## Search over the thickness of a film with (10-10) faces for a target surface energy in ZrSiC2 (P6_3mc)

At which thickness of a film with (10-10) faces does ZrSiC2 (P6_3mc) attain a surface energy of 1.253 J/m² (tolerance 0.020 J/m²)? This is addressed with PET-MAD-S 1.6 calculations performed in UPET 0.3.1. Calculations are available only at the following settings: 5.7, 8.5, 11.4 and 14.2 Å.

The search starts at 14.2 Å, giving 1.010 J/m².

With the first result, obtained at the end of the range, lying below the target, the remaining candidates all lie on one side. 11.4 Å follows and yields 1.107 J/m².

Proceeding in the same direction to 5.7 Å gives 1.422 J/m².

The results at 5.7 Å and 11.4 Å bracket the target. A run at 8.5 Å, between them, yields 1.262 J/m².

This meets the target of 1.253 J/m² within tolerance, and the search stops.